We search 10 crystals of space group I-4m2 for a c-axis product of resistivity and mean free path of 24.028 ×10⁻¹⁶ Ω m², with a tolerance of 0.700 ×10⁻¹⁶ Ω m². Candidates are calculated one by one using PBEsol in the unnamed plane-wave code. For each candidate the Fermi velocity is already known from previous calculations, as shown below.

| candidate | mean Fermi velocity (×10⁵ m/s) |
|---|---|
| Cu2AgIr | 2.612 |
| InNiAu2 | 6.646 |
| CoCuRhMo | 3.025 |
| TiGa2Ag | 4.237 |
| TiAl2Ir | 4.396 |
| TiCu2Ag | 2.757 |
| CoNiCuMo | 2.862 |
| TiNbAl2 | 3.279 |
| NbAl2Ru | 3.694 |
| InAgAu2 | 10.905 |

Within crystals of space group I-4m2, earlier results show that the c-axis product of resistivity and mean free path is mostly smaller when the Fermi velocity is higher. Candidates are chosen with this in mind.

The first candidate is InNiAu2. Its c-axis product of resistivity and mean free path comes out as 7.638 ×10⁻¹⁶ Ω m². This is too low, so the next candidate has a lower Fermi velocity: Cu2AgIr, with 2.612 ×10⁵ m/s. It gives 23.903 ×10⁻¹⁶ Ω m². The search ends with this crystal, which meets the target after two runs.